Starting from 11 crystals of space group P4/mmm, candidates were calculated one by one with r2SCAN in VASP to find one with an effective hole mass of 0.475 mₑ, within 0.060 mₑ.

For each candidate, the minimum direct gap from earlier calculations is given here.

| candidate | minimum direct gap (eV) |
|---|---|
| NaScSn2O6 | 2.826 |
| CaHfAl2O6 | 3.345 |
| Rb2SnPbF6 | 2.347 |
| Pb2TeSe | 0.434 |
| Cs2ZnPbBr6 | 2.437 |
| CsSnIBrCl | 0.403 |
| KScTi2O6 | 2.296 |
| SrHfAl2O6 | 3.213 |
| CsRbPb2Br6 | 2.035 |
| BaHfAl2O6 | 2.984 |
| TiPbSO2 | 0.387 |

In earlier results for crystals of space group P4/mmm, those with a larger minimum direct gap mostly also had a larger effective hole mass, and this trend guided the search.

1. The first candidate was NaScSn2O6, with an effective hole mass of 1.527 mₑ.
2. This was too high, so a crystal with a smaller minimum direct gap came next: Pb2TeSe, with a minimum direct gap of 0.434 eV. It gave 0.111 mₑ.
3. The result was below the target, and the next candidate was chosen with a larger minimum direct gap. This was CsRbPb2Br6 (2.035 eV), which gave 0.174 mₑ.
4. To raise the value, a larger minimum direct gap was needed. Cs2ZnPbBr6, with a minimum direct gap of 2.437 eV, came next and gave 0.232 mₑ.

The search ended without a match. Based on the results obtained and the rule that guided the search, the wanted crystal was expected to have a minimum direct gap between 2.437 eV and 2.826 eV, but none of the untried candidates fell in that range. The closest result was that of Cs2ZnPbBr6, at 0.232 mₑ.